Selection of crystals that contain sulfur by maximum zone-centre phonon frequency without LO shift

Among 13 crystals that contain sulfur, one is sought whose maximum zone-centre phonon frequency without LO shift equals 522.5 cm⁻¹ to within 10.0 cm⁻¹. Candidates are calculated in turn with PBEsol, using VASP.

Listed below is the mean nearest-neighbour distance of each candidate, as found in earlier calculations.

```json
[
  {"candidate": "SbPS4 (I-4)", "mean nearest-neighbour distance (Å)": 2.169},
  {"candidate": "Mg2HgTe2S (P3m1)", "mean nearest-neighbour distance (Å)": 2.656},
  {"candidate": "Cd6SeS5 (P3m1)", "mean nearest-neighbour distance (Å)": 2.536},
  {"candidate": "Mg4CdSe3S2 (I-4m2)", "mean nearest-neighbour distance (Å)": 2.511},
  {"candidate": "YInS2 (R3m)", "mean nearest-neighbour distance (Å)": 2.811},
  {"candidate": "Zn5Hg3SeS7 (P3m1)", "mean nearest-neighbour distance (Å)": 2.372},
  {"candidate": "PdS (NiAs type)", "mean nearest-neighbour distance (Å)": 2.506},
  {"candidate": "NaYbS2 (R-3m)", "mean nearest-neighbour distance (Å)": 2.725},
  {"candidate": "Na3TaS4 (P-43m)", "mean nearest-neighbour distance (Å)": 2.482},
  {"candidate": "CsCSN (Pnma)", "mean nearest-neighbour distance (Å)": 1.785},
  {"candidate": "Be2Hg3Se4S (I-4m2)", "mean nearest-neighbour distance (Å)": 2.435},
  {"candidate": "HfSnSO (P3m1)", "mean nearest-neighbour distance (Å)": 2.464},
  {"candidate": "Mg6TeSe3S2 (P3m1)", "mean nearest-neighbour distance (Å)": 2.526}
]
```

For crystals that contain sulfur, previous results indicate that the maximum zone-centre phonon frequency without LO shift is mostly lower where the mean nearest-neighbour distance is larger. The choice of the next candidate is based on this trend.

For Cd6SeS5, the first candidate, the calculation yields 294.2 cm⁻¹. This is too low, so a crystal with a smaller mean nearest-neighbour distance is taken next: Be2Hg3Se4S, whose mean nearest-neighbour distance is 2.435 Å. It gives 495.9 cm⁻¹. Being too low, this result points to a crystal with a smaller mean nearest-neighbour distance. The choice falls on Zn5Hg3SeS7 (2.372 Å), which yields 332.3 cm⁻¹. The calculation for Zn5Hg3SeS7 does not follow the rule of thumb, as the result moves away from the target. Other factors besides the mean nearest-neighbour distance are evidently involved, and further candidates are considered. Since the value is too low, SbPS4 is calculated next, its mean nearest-neighbour distance (2.169 Å) being smaller. The result is 520.1 cm⁻¹. This crystal therefore meets the requirement, and the search ends.